Finding the pressure that gives LiNbO3 (R-3c) a target minimum direct gap

For LiNbO3 (R-3c), I need the pressure that brings the minimum direct gap to 2.658 eV, within 0.010 eV. The runs use rev-vdW-DF2 in VASP 6.6.1. I relaxed all crystal structures with PBE before these calculations. I have no settings other than 0, 5, 10 and 20 GPa to work with.

The first run, at 0 GPa, gives 2.607 eV. Since the first run sat at an extreme setting and gave too low a value, only one direction is left to search. The next run used 10 GPa. It gave 2.715 eV. The last two points, joined by a straight line, put the target near 4.7 GPa. Closest available: 5 GPa. It gives 2.664 eV. That is within the tolerance, so I stop here.